The aim is to find which of 13 films with (001) faces has an ionisation energy of 8.344 eV, to within 0.200 eV. The ionisation energy is calculated with r2SCAN in the unnamed plane-wave code, one candidate at a time.

The table below gives the mean nearest-neighbour distance of each candidate, taken from earlier calculations.

```
candidate         crystal structure                     film  mean nearest-neighbour distance (Å)
NaMgF3(001)                    Pnma                   10.7 Å                               2.0152
Bi2SO2(001)                    Pnnm                    5.7 Å                               2.2500
Sr10N5Cl2F3(001)                  –  13 Å, Cl at the surface                               2.5722
LaAs(001)                 rock salt                   15.3 Å                               3.0508
Ag2SeO4(001)                   Fddd                    6.3 Å                               1.8655
WPbO4(001)                   I4_1/a                    9.0 Å                               1.9126
CO2(001)                   P4_12_12                    7.1 Å                               1.3156
KAgSiO3(001)                   C2/c                    5.0 Å                               1.8530
SiO2(001)                  P4_12_12                   10.6 Å                               1.5866
Sr3SiO(001)                    Pnma                   14.1 Å                               2.6446
InSb(001)                      Pa-3                   11.9 Å                               2.7965
BaMoO4(001)                  I4_1/a                    9.5 Å                               1.9287
Ga2O3(001)                     C2/m                   11.3 Å                               1.8426
```

Among films with (001) faces, a larger mean nearest-neighbour distance has mostly gone with a lower ionisation energy in earlier results, and the choice of candidates is guided by this.

1. The search starts with InSb(001), which gives 4.576 eV.
2. Since the result falls short of the target, BaMoO4(001) is chosen next for its smaller mean nearest-neighbour distance of 1.9287 Å. Its value is 7.190 eV.
3. The last two results, taken on a straight line, point to a mean nearest-neighbour distance of about 1.5456 Å. Of those still untried, SiO2(001) (1.5866 Å) lies closest, and it gives 8.357 eV.

This crystal matches the target within the tolerance and is the one sought.